This search determines the pressure that brings the mean nearest-neighbour distance of Ba3HfTi2O9 (P4/mmm) to 2.156 Å (tolerance 0.002 Å). Each run is a PET-OMat-S calculation in UPET. Runs are available only at 0, 3, 6 and 9 GPa.

A first calculation at 0 GPa yields 2.188 Å. The result so far is too high. Since pressure usually brings the atoms closer together, the next run uses 3 GPa, which gives 2.175 Å. The last two results, joined by a straight line, point to about 7.4 GPa. We run the nearest available setting, 6 GPa, and obtain 2.163 Å. A straight line through the last two runs reaches the target at about 7.7 GPa. The nearest available setting, 9 GPa, gives 2.152 Å. Between the adjacent settings 6 GPa and 9 GPa the result crosses 2.156 Å, yet neither run is within the tolerance. Of the two, 9 GPa is closer, giving 2.152 Å. A linear estimate puts the crossing at about 7.9 GPa.